The question is at which strain along [100] under uniaxial stress the minimum direct gap of LaYAl2O6 (I-42m) reaches 3.70 eV, within 0.01 eV. This is answered by calculations with PBE in GPAW. Only a fixed set of settings can be used for the runs, namely -1.6, -0.8, 0, +0.8 and +1.6 %.

A first calculation was made at -1.6 %, giving 3.57 eV.

0 % was taken next, giving 3.68 eV. This follows because the first run, made at an extreme setting, was too low, so only settings on one side were left.

The last step went the right way but not far enough, so +0.8 % is tried next. It gives 3.70 eV.

That lies within the tolerance, and no further runs were needed.